Screening crystals that contain niobium by density of states near the Fermi level: a guide for beginners

Here we search among 13 crystals that contain niobium for a crystal with a density of states near the Fermi level of 0.324 states/eV per atom, give or take 0.030 states/eV per atom. Each candidate is calculated separately with r2SCAN in VASP 6.6.1. Earlier calculations have already provided the mean nearest-neighbour distance for every candidate, as shown in the table below.

```
candidate      structure  mean nearest-neighbour distance (Å)
HfTa2Nb2C5           R3m                               2.2407
NbRu6Mo           P4/mmm                               2.6998
Nb3Ru3Si2GeSn         Pm                               2.4736
TaNbN2            P4/mmm                               2.2026
Nb4N               Pm-3m                               2.3222
NbSi4C5              R3m                               1.9108
Nb2Cd3Bi4          P-43m                               2.8109
NbAlCo2           P4/mmm                               2.5000
TiNbC                R3m                               2.1345
HfTaNb2N4           P2/m                               2.1994
TiNb7               P2/m                               2.8029
Nb2MoN3            P-3m1                               2.1841
Nb3AlCN3            Pmm2                               2.1217
```

Earlier results for crystals that contain niobium show that those with a larger mean nearest-neighbour distance mostly have a higher density of states near the Fermi level as well, and we can use this to guide our choice.

For TaNbN2, the first candidate, the result is 0.457 states/eV per atom.

This is too high, so we next try a crystal with a smaller mean nearest-neighbour distance: Nb3AlCN3, whose mean nearest-neighbour distance is 2.1217 Å. It gives 0.321 states/eV per atom.

Since this result falls within the tolerance, we have found the crystal that matches 0.324 states/eV per atom, after two runs.